# Setting the band gap of AlGa2N3 (P3m1) through the choice of biaxial strain in the (0001) plane

The aim is the biaxial strain in the (0001) plane that brings the band gap of AlGa2N3 (P3m1) to 3.92 eV, within 0.03 eV. Calculations with B3LYP in VASP answer this. The structures had been relaxed with PBEsol before these calculations. The accessible settings are limited to -1, 0, +1 and +2 %.

At 0 %, the first run yields 4.11 eV. Too high, but with one run the direction is unknown. A second run at +2 % gives 3.85 eV.

A straight line through the last two runs reaches the target at about +1.5 %. The nearest available setting, +1 %, gives 4.01 eV. No setting meets the tolerance. The target 3.92 eV lies between the results for the neighbouring settings +1 % and +2 %, and neither is close enough. The closest is +2 %, with 3.85 eV. Linear interpolation reaches the target at about +1.6 %.